### A target density among crystals of three elements

The question here is which of 9 crystals of three elements has a density of 2.060 g/cm³, within 0.100 g/cm³. We calculate the density for one candidate at a time, using PBE in SIESTA 5.4.2.

We start from the known mean atomic mass of each candidate, listed here.

```
candidate          mean atomic mass (u)
NaAlSi (P4/nmm)                    26.0
Ca2PbO4 (Pbam)                     50.2
In3Cu5O4 (C2/m)                    60.5
LaOs3Sn2 (P6/mmm)                 157.8
CaZnO2 (P-6m2)                     34.4
CdHg4Te5 (I-4m2)                  155.3
LiInO (P4/mmm)                     45.9
CdSn2O5 (Cmcm)                     53.7
AlCuTe2 (I-42d)                    86.4
```

In crystals of three elements, as earlier results show, the density is mostly higher when the mean atomic mass is higher. This served as our guide in the search. For LiInO, the first candidate, the calculated density is 5.428 g/cm³. Since the value is too high, the next choice is NaAlSi, with a lower mean atomic mass of 26.0 u. Its result is 2.057 g/cm³. This is the crystal we were looking for, so the search ends here.